Biaxial strain in the (001) plane as a means of setting the band gap of MgO (rock salt)

We seek the biaxial strain in the (001) plane at which the band gap of MgO (rock salt) equals 6.43 eV to within 0.01 eV. The calculations use HSE06 as implemented in VASP. The geometries were taken from a preceding relaxation with PBEsol. Runs are limited to -1.5, -1, -0.5 and 0 %, and no intermediate settings are available.

The first run, at −1.5 %, gives 6.60 eV. At the extreme setting used first, the value was too high. Settings on one side are therefore the only ones left, and −1 % was tried next. It gave 6.54 eV.

From the last two runs, a linear estimate puts the target at roughly −0.08 %. The run at 0 %, the nearest available setting, gives 6.43 eV. This agrees with the target of 6.43 eV within the tolerance, and the search ends after three runs.

A summary of these runs, in the order in which they were performed, is given in the following table.

```
strain (%)  band gap (eV)
−1.5                 6.60
−1                   6.54
0                    6.43
```